Finding the thickness of a film with (100) faces that gives TaNbN2 (Imm2) the wanted density of states near the Fermi level

I need the thickness of a film with (100) faces at which TaNbN2 (Imm2) has a density of states near the Fermi level of 0.514 states/eV per atom, with a tolerance of 0.010 states/eV per atom. To find it I ran PBEsol calculations in GPAW 26.7.0 at several settings. For this check, calculations are possible at 4.4, 5.9, 7.3 and 8.8 Å only, and I cannot add intermediate settings.

Starting point: 8.8 Å, with a result of 0.485 states/eV per atom.

I began at one end of the available settings. The value was too low, so the only settings left to try were on one side, and I continued with 7.3 Å. It gave 0.510 states/eV per atom. That is within tolerance, so I stopped there.